Share of Al replaced by Ga and the Debye temperature of Al4SbAs3 (P-43m): locating a target value

We want the Debye temperature of Al4SbAs3 (P-43m) to be 316.6 K, within 2.0 K. The question is which share of Al replaced by Ga gives this. Calculations with PBEsol in VASP answer it. The allowed settings are 0, 25, 50, 75 and 100 %. We cannot run a calculation at any other setting.

The first run is at 50 %. It gives 326.0 K.

Too high. With one point we cannot tell which way to move. So we try 0 %. The result is 348.9 K.

A linear estimate from the last two runs gives about 71 %. The nearest available setting is 75 %. There we get 316.8 K.

That is within the tolerance, and no further run is needed.